Our aim is to tune the thickness of a film with (110) faces until the mean nearest-neighbour distance of AlPd (P2_13) equals 2.5266 Å within 0.0030 Å, with every step computed using r2SCAN in the unnamed code. In answering it, we can draw only on calculations at 3.4, 6.9, 10.3 and 13.7 Å, the settings at which runs are possible.

We begin at 6.9 Å, where the calculation yields 2.5107 Å. This is too low, and a single run does not tell us which way to move, so a second run is made at 3.4 Å. It gives 2.4444 Å.

The direction proved wrong, so we go to the other side, to 10.3 Å, where the result is 2.5249 Å. This lies within the tolerance of the target, so the search ends here.